The task is to find which of 11 crystals of space group Cm has a formation energy of −0.438 eV/atom, give or take 0.030 eV/atom. Each candidate is calculated in turn with PBE+D3(BJ), using VASP.

Earlier calculations already provide the mean nearest-neighbour distance of each candidate, as listed below.

| candidate | mean nearest-neighbour distance (Å) |
|---|---|
| In6TeSe4S | 2.6852 |
| Ta2W2TeSe7 | 2.5677 |
| InSb3Te6 | 3.0019 |
| TaWSe2S2 | 2.4694 |
| ZrMo2S6 | 2.4209 |
| VWMo2S3O5 | 2.0960 |
| HfSnSeS3 | 2.5702 |
| Be2Br3Cl | 2.1073 |
| Ga5InSe6 | 2.4799 |
| Ga2In2TeSe3 | 2.5576 |
| HfPt2TeSe5 | 2.5575 |

Previous results for crystals of space group Cm point to a pattern. Those with a larger mean nearest-neighbour distance tend to have a higher formation energy, and this pattern steers the search.

First in line is Be2Br3Cl, with a result of −1.251 eV/atom.

Since the value falls short, the search moves to HfSnSeS3, whose mean nearest-neighbour distance of 2.5702 Å is larger. It gives −0.992 eV/atom.

To bring the value up toward the target, we take InSb3Te6, with a larger mean nearest-neighbour distance of 3.0019 Å. Its result is −0.156 eV/atom.

The result is above the target. Turning to a crystal with a smaller mean nearest-neighbour distance, we pick In6TeSe4S (2.6852 Å) and get −0.454 eV/atom.

This is close enough to the target of −0.438 eV/atom, so this crystal is the one the search was looking for, found after four runs.